### How I found the share of K replaced by Cs for a chosen transverse speed of sound in KH (rock salt)

I wanted to find the share of K replaced by Cs at which KH (rock salt) has a transverse speed of sound of 2.68 km/s, give or take 0.07 km/s, and used PET-OMAD-S in UPET to get there. I can only run the calculations at 0, 25, 75 and 100 %, so the answer has to come from one of those settings.

My first run was at 100 %, which gives 1.35 km/s. A run at one limit of the range gave a value that is too low. The search can only move inward from there. Next comes 75 %, with a result of 1.57 km/s. That step went the right way but not far enough, so I went further, to 25 %. It gives 1.96 km/s. That moves toward the target but falls short, so I pushed on to 0 %. The result is 2.67 km/s. Since this is within the tolerance, I ended the search here.

If it helps, all the runs mentioned above are collected below, oldest first.

```json
[
  {"share replaced (%)": 100, "transverse speed of sound (km/s)": 1.35},
  {"share replaced (%)": 75, "transverse speed of sound (km/s)": 1.57},
  {"share replaced (%)": 25, "transverse speed of sound (km/s)": 1.96},
  {"share replaced (%)": 0, "transverse speed of sound (km/s)": 2.67}
]
```